# A search of crystals that contain silicon for a specified density

Using revPBE in Quantum ESPRESSO, we compute the density of 11 crystals that contain silicon one by one until a candidate reaches 13.9 g/cm³ within 0.2 g/cm³.

The following table gives the known mean atomic mass of each candidate.

```
candidate,mean atomic mass (u)
SiGe3 (P-4m2),61.49
SiO2 (P4_12_12),20.03
SiGeO4 (Cmmm),27.45
TiSi2O6 (C2),22.23
OsSi (CsCl type),109.16
SiGe (zinc blende),50.36
TiSiO4 (I-4),23.32
CoNi2Si6 (I4/mmm),38.31
SiGe (P-6m2),50.36
Zr6SiSnB (P-6),78.33
Ti6SiSnB (P-6),49.42
```

Earlier results for crystals that contain silicon show that those with a higher mean atomic mass mostly have a higher density, and this guides the choice of candidates.

For CoNi2Si6, the first candidate, the calculation gives 4.8 g/cm³. To bring the value up, we move to OsSi, which has a higher mean atomic mass (109.16 u). Its result is 13.9 g/cm³. This makes it the crystal sought, and the search stops here.